### Finding the strain along [010] under uniaxial stress that gives Na4AgBr2F3 (Immm) a target density

For Na4AgBr2F3 (Immm), I want the strain along [010] under uniaxial stress that puts the density at 3.75 g/cm³, within 0.01 g/cm³. The runs use PBEsol in the unnamed plane-wave code. My calculations cover -2, -1, 0, +1 and +2 % and nothing else.

At 0 %, the first result is 3.79 g/cm³. The last result was too high. Since stretching a crystal usually lowers its density, the target lies toward +1 %, and that run gave 3.77 g/cm³. A straight line through the last two runs reaches the target at about +2.0 %. The nearest available setting is +2 %, which gives 3.75 g/cm³. That is close enough to the target of 3.75 g/cm³, and the search ends here.